Runs with PBEsol in VASP 6.6.1 are used to determine the strain along [001] under uniaxial stress at which CdPbS2O6 (Pm) has a band gap of 2.612 eV, within 0.007 eV. Calculations are available only at 0, +1, +2 and +3 %.

The initial calculation, at 0 %, returns 2.520 eV.

With the first result too low at an end of the range, only one side of the settings was left to try. Setting +1 % came next and yielded 2.561 eV.

A straight line through the last two runs reaches the target at about +2.2 %. The nearest available setting is +2 %, which gives 2.613 eV.

The result is within the tolerance, and no further runs are needed.